The volume per atom of GaIn2As3 (Imm2) is to be brought to 28.09 Å³, within 0.05 Å³, by a suitable choice of biaxial strain in the (001) plane. The calculations use SevenNet-l3i5 in SevenNet. The choice is limited to -1, 0, +1 and +2 %, since these are the only settings at which runs can be made.

A first run is made at 0 %. It gives 27.65 Å³. It is known that stretching a crystal usually gives it more volume. As the value obtained so far is too low, the search moves to +1 %, and the result there is 27.92 Å³. A straight line through the last two runs reaches the target at about +1.6 %. The nearest available setting is +2 %, which gives 28.19 Å³. The target of 28.09 Å³ falls between the results for +1 % and +2 %, which are adjacent settings, and neither result is close enough. Of the two, +2 % comes nearest with 28.19 Å³. Interpolating linearly, the target would be met at roughly +1.6 %.

For reference, all of these runs are collected in the following table in the order they were carried out.

```
strain (%)  volume per atom (Å³)
0                          27.65
1                          27.92
2                          28.19
```